At what pressure does NbMoO5 (Amm2) reach a lattice parameter a of 3.845 Å, to within 0.003 Å? To find out, we run CHGNet 0.3.0 calculations in the chgnet package at several settings. Only the following settings are available for runs: 0, 2, 4, 6 and 8 GPa.

We start at 0 GPa and get 3.858 Å.

The result so far is too high. Since pressure usually shortens the lattice parameters, the next run moves to 2 GPa, which gives 3.843 Å.

Since the value is within the tolerance, the workflow stops at this point.